Using PET-OMAD-S in UPET 0.3.1, we calculate the change in volume per atom of 11 zinc-doped crystals that contain silicon one at a time until one comes to 0.24 %, within 0.03 %. The following table summarises what earlier calculations tell us about the distance to the site's neighbours of each candidate.

```
candidate,crystal structure,defect,mean distance to neighbours (Å)
WSi2,I4/mmm,"Zn-doped, cell of 48 atoms",2.6258
ZrPtSi2,Pmn2_1,"Zn-doped, cell of 32 atoms",2.6372
PdPt3Si4,Pm,"Zn-doped, cell of 32 atoms",2.6565
W5Si6Ge4,Cm,"Zn-doped, cell of 30 atoms",2.6483
MgHgPtSi,P6_3mc,"Zn-doped, cell of 32 atoms",2.7952
Pd4SiGe,P-6,"Zn-doped, cell of 36 atoms",2.6094
Ba3SrSi8,R32,"Zn-doped, cell of 24 atoms",2.4347
NiPdSi,P-62m,"Zn-doped, cell of 27 atoms",2.4206
SrAl2Si2,P-3m1,"Zn-doped, cell of 30 atoms",2.5394
NiIr2RuSi8,Cmmm,"Zn-doped, cell of 24 atoms",2.4952
NiPtIr2Si4,Pm,"Zn-doped, cell of 32 atoms",2.5811
```

For zinc-doped crystals that contain silicon, earlier results suggest that the change in volume per atom is mostly smaller where the distance to the site's neighbours is larger. We let this guide the search.

Zn-doped W5Si6Ge4 goes first, with a change in volume per atom of -0.17 %. The value is too low. Zn-doped NiPtIr2Si4 has a smaller distance to the site's neighbours, namely 2.5811 Å, so it comes next, giving -0.28 %. Zn-doped NiPtIr2Si4 takes us further from the target, which the rule of thumb does not predict. The distance to the site's neighbours alone does not decide the outcome, so the search goes on. To bring the result up, we choose Zn-doped Ba3SrSi8, whose distance to the site's neighbours is smaller at 2.4347 Å. The calculation gives 0.24 %. This is the crystal we were looking for, and the search ends here.